### Finding the pressure that gives VRuBi2O6 (P4/mmm) a target maximum atomic spin moment

We search for the pressure at which the maximum atomic spin moment of VRuBi2O6 (P4/mmm) reaches 0.820 μB within 0.004 μB, computing each run with vdW-DF-C09 in SIESTA. The structures come from a prior relaxation with PBEsol. The setup permits runs at 0, 4, 8 and 12 GPa. No intermediate or further settings enter the calculation.

At 0 GPa, the first calculation yields 0.901 μB. The value from the first run is too high. That run used an extreme setting, so the search moves to the one side left open and tries 4 GPa. The result is 0.875 μB. A straight line through the last two runs reaches the target at about 12.5 GPa. The nearest available setting is 12 GPa, and it gives 0.820 μB. The value falls within the tolerance. We stop the search.

The table that follows gives the complete list of runs, ordered as we perform them.

| pressure (GPa) | max. spin moment of an atom (μB) |
|---|---|
| 0 | 0.901 |
| 4 | 0.875 |
| 12 | 0.820 |